One candidate at a time, calculations with MACE-MPA-0 in MACE 0.3.16 determine the minimum optical phonon frequency until one of 14 crystals with the Heusler structure that contain gallium gives 102.37 cm⁻¹ within 4.00 cm⁻¹.

Earlier calculations give the mean nearest-neighbour distance of each candidate, as the following table lists.

```
candidate  mean nearest-neighbour distance (Å)
TbZn2Ga                                 2.8766
GaNi2Ru                                 2.5387
Ga2AgAu                                 2.8685
Ga2AuPd                                 2.7750
LiGa2Ir                                 2.6277
Lu2MgGa                                 3.1104
GaCoRe2                                 2.6063
LiGa2Pt                                 2.6649
LiGa2Ni                                 2.5592
ScGa2Au                                 2.8679
LiGa2Au                                 2.7781
GaCo2Re                                 2.5315
GaCoCu2                                 2.5196
TbGaCd2                                 3.0929
```

Among crystals with the Heusler structure that contain gallium, a larger mean nearest-neighbour distance mostly goes with a lower minimum optical phonon frequency, according to earlier results. The search uses this to choose candidates. Lu2MgGa comes first and gives 75.67 cm⁻¹. That is too low, so the next candidate has a smaller mean nearest-neighbour distance: TbZn2Ga, with a mean nearest-neighbour distance of 2.8766 Å. It gives 127.63 cm⁻¹. Too high. A candidate with a larger mean nearest-neighbour distance follows, namely TbGaCd2 at 3.0929 Å, and yields 92.99 cm⁻¹. After three runs, the search stops with no crystal found. The results and the guiding rule give the wanted crystal a mean nearest-neighbour distance between 2.8766 Å and 3.0929 Å, yet none of the untried candidates lies there. TbGaCd2 comes closest, with 92.99 cm⁻¹.